# A search of films with (110) faces for a given ionisation energy

The question in this section is which of 12 films with (110) faces has an ionisation energy of 7.305 eV, to within 0.200 eV. The ionisation energy was calculated one candidate at a time with PBEsol in SIESTA 5.4.2. The crystal structures had already been relaxed with PBE before these calculations were done. Values of the band gap from earlier calculations are available for all the candidates and are listed in the table.

```
candidate	crystal structure	film	band gap (eV)
GaP(110)	zinc blende	11.7 Å	1.1
RuOsAs4(110)	P2/m	5.3 Å	0.1
Al2O3(110)	C2/m	8.6 Å	3.1
GaN(110)	zinc blende	8.0 Å	1.4
NbBO4(110)	I4_1/amd	6.7 Å	2.6
TlAs(110)	zinc blende	6.7 Å	0.3
CsTlICl(110)	P4mm	7.0 Å	3.4
Sc3In2N5(110)	I4/mmm	9.2 Å	0.6
Ba3ZnP2S(110)	P4/mmm	16.5 Å	0.6
CsNaAu2(110)	P4/mmm	5.6 Å	0.3
GaInN2(110)	I-42d	6.8 Å	0.8
AlCuS2(110)	I-42d	3.8 Å	2.9
```

In earlier results for films with (110) faces, the band gap and the ionisation energy mostly rise together, with a larger band gap going with a higher ionisation energy, and this guided the choice. For the first candidate, GaInN2(110), the ionisation energy is 5.367 eV. Since the result is too low, I moved to NbBO4(110), whose band gap is larger at 2.6 eV, and this gives 7.716 eV. Since the result is too high, I moved to GaN(110), whose band gap is smaller at 1.4 eV, and this gives 5.671 eV. The closest result obtained was 7.716 eV, for NbBO4(110). According to the trend in the results and the guiding rule, a band gap between 1.4 eV and 2.6 eV would be needed, but no candidate left to try had a value in that range, and so the search was brought to an end at this point.